Screening crystals of the CdI2 type by minimum optical phonon frequency

Our task is to find, among 14 crystals of the CdI2 type, a crystal with a minimum optical phonon frequency of 141.0 cm⁻¹, within 5.0 cm⁻¹. Each candidate gets its own rev-vdW-DF2 calculation in CP2K.

The table gives the mean atomic mass of each candidate, which we know from the start:

| candidate | mean atomic mass (u) |
|---|---|
| NbSe2 | 83.6 |
| IrSe2 | 116.7 |
| TiS2 | 37.3 |
| Ta2C | 124.6 |
| PtTe2 | 150.1 |
| NbS2 | 52.3 |
| BaSn2 | 124.9 |
| GeSe2 | 76.9 |
| NiTe2 | 104.6 |
| VS2 | 38.4 |
| Al2Ni | 37.6 |
| PtSe2 | 117.7 |
| BaGe2 | 94.2 |
| HfTe2 | 144.6 |

Here the mean atomic mass helps us. For crystals of the CdI2 type, earlier results show that a higher mean atomic mass mostly means a lower minimum optical phonon frequency, so we pick candidates accordingly.

We begin with HfTe2 and get 87.7 cm⁻¹. The result is below the target, so we go for a lower mean atomic mass. With NiTe2, at 104.6 u, we get 81.8 cm⁻¹. That goes against the rule of thumb: NiTe2 takes us away from the target. Clearly mean atomic mass isn't the whole story, so we continue. Since we're below the target, we try VS2, with its lower mean atomic mass of 38.4 u. It gives 243.4 cm⁻¹. A straight line through the last two results puts the target at a mean atomic mass of about 80.3 u. Of the crystals left, NbSe2 comes nearest, at 83.6 u, and gives 144.4 cm⁻¹. So this is the crystal we are looking for, and we stop after four runs.